Screening crystals that contain niobium for a given shortest interatomic distance

Which of these 9 crystals that contain niobium has a shortest interatomic distance of 2.70 Å, within 0.04 Å? To find out, we calculate the shortest interatomic distance candidate by candidate, with PBEsol in the unnamed plane-wave code. The following table shows the mean atomic mass for all candidates, taken as known.

```json
[
  {"candidate": "Nb5Si3 (P6_3/mcm)", "mean atomic mass (u)": 69},
  {"candidate": "NbO2 (rutile)", "mean atomic mass (u)": 42},
  {"candidate": "NbIr3 (P6_3/mmc)", "mean atomic mass (u)": 167},
  {"candidate": "NbRu (CsCl type)", "mean atomic mass (u)": 97},
  {"candidate": "NbAs (CsCl type)", "mean atomic mass (u)": 84},
  {"candidate": "Nb2O5 (C2/c)", "mean atomic mass (u)": 38},
  {"candidate": "LiNbO2 (P6_3/mmc)", "mean atomic mass (u)": 33},
  {"candidate": "Nb2O5 (C2/m)", "mean atomic mass (u)": 38},
  {"candidate": "KNbO3 (P4mm)", "mean atomic mass (u)": 36}
]
```

Among crystals that contain niobium, a higher mean atomic mass has mostly gone together with a larger shortest interatomic distance in earlier results. This helps us decide which candidate to try next.

We start the search with Nb2O5 (C2/m) and obtain 1.78 Å. This is too low, so we turn to a crystal with a higher mean atomic mass: NbIr3, whose mean atomic mass is 167 u. It gives 2.72 Å. The value for NbIr3, 2.72 Å, lies within the tolerance, and we stop after two runs.